Which of 15 crystals that contain titanium reaches a volume per atom of 9.72 Å³, within 0.30 Å³? We answer this with r2SCAN in VASP 6.6.1, calculating one candidate at a time.

The mean atomic mass is available in advance for every candidate and appears in the table below.

```
candidate   structure  mean atomic mass (u)
Hf2TiVO8         Imm2                    49
TiNbCu6          Pmm2                    65
LaTiAlPbO6     P4/nmm                    52
ZrHfTi2Si8         Cm                    49
HfTi2NbSi8         Pm                    49
HfTi5N6          C2/m                    42
TiAlCu2       Heusler                    50
ZrTiSiGe         Pmmm                    60
Ti3NbSi4         Pmmm                    44
TiH          P4_2/mmc                    24
ZrHfTi2N4        P4mm                    53
Ti3Sn        P6_3/mmc                    66
TiSi3O8          Immm                    22
TiVW2O8          Cmm2                    50
ZrHfTi2N4      I4/mmm                    53
```

Earlier results for crystals that contain titanium show that those with a higher mean atomic mass mostly have a larger volume per atom. This guides the choice among the candidates. We start with ZrHfTi2N4 (I4/mmm), whose volume per atom comes out as 10.80 Å³. Since the value is too high, we move to a lower mean atomic mass and calculate ZrHfTi2Si8 (49 u), which yields 15.34 Å³. With ZrHfTi2Si8, the value moves away from the target, which shows that the mean atomic mass is not the only factor at work. To bring the value down, the next candidate is TiH, with a lower mean atomic mass of 24 u. It gives 9.93 Å³. The result falls within the tolerance of the target, so this crystal is the one sought, found after three runs.